**Search for a target density of states near the Fermi level among crystals that contain tantalum**

This search aims to identify, among 11 crystals that contain tantalum, one whose density of states near the Fermi level equals 0.59 states/eV per atom within 0.02 states/eV per atom. The density of states near the Fermi level of each candidate is computed individually with HSE06 in the unnamed plane-wave code.

The table below lists the mean nearest-neighbour distance of each candidate, as obtained in earlier calculations.

```
candidate   structure  mean nearest-neighbour distance (Å)
Ta6Si2Ge        P-62m                                2.627
Ta2Ru          I4/mmm                                2.753
ZrTaAlC        P6_3mc                                2.377
TaAg5            C2/m                                2.810
ZrTa2MoSi2       Fmm2                                2.606
TaMo7          P4/mmm                                2.724
Ta2V2CN          P3m1                                2.062
TaPd             R-3m                                2.834
Ba2ZrTaO6       Fm-3m                                2.210
TaWMo4           Cmmm                                2.725
TaNbN          P4/nmm                                2.224
```

Among crystals that contain tantalum, earlier results indicate that a larger mean nearest-neighbour distance mostly goes with a higher density of states near the Fermi level. The search uses this as a guide.

1. Beginning with ZrTa2MoSi2, the calculation yields a density of states near the Fermi level of 0.44 states/eV per atom.
2. This is below the target, so a crystal with a larger mean nearest-neighbour distance is taken next. The choice is TaPd, whose mean nearest-neighbour distance is 2.834 Å, and it gives 0.75 states/eV per atom.
3. Joining the last two results by a straight line places the target near a mean nearest-neighbour distance of 2.716 Å. Among the candidates left, TaMo7 (2.724 Å) is the closest, and its calculation yields 0.45 states/eV per atom.
4. On a linear estimate from the last two results, the target corresponds to a mean nearest-neighbour distance of about 2.775 Å. The nearest remaining candidate is Ta2Ru, with 2.753 Å. It gives 0.58 states/eV per atom.

This crystal is therefore the one sought, and the search ends here.